## Search over share of Zn replaced by Cd for a target volume per atom of MgZn2O3 (P3m1)

The question was at which share of Zn replaced by Cd the volume per atom of MgZn2O3 (P3m1) reached 15.45 Å³, within 0.20 Å³. I answered it with calculations using SevenNet-l3i5 in SevenNet 0.13.0. The calculations could only be run at 0, 25, 50, 75 and 100 %.

At 0 %, the first result was 12.34 Å³. The result from the first run, made at an end setting, was too low. Because no setting existed past that end, the search could only continue in one direction, and 50 % gave 13.80 Å³. The step was in the right direction but too small. Going further to 75 % gave 14.62 Å³. Still not far enough, though the direction was right, so I continued to 100 %. That gave 15.48 Å³. With that run inside the tolerance, the search was complete after four runs. If one interpolates between the runs, 15.45 Å³ exactly would fall at about 99.1 %.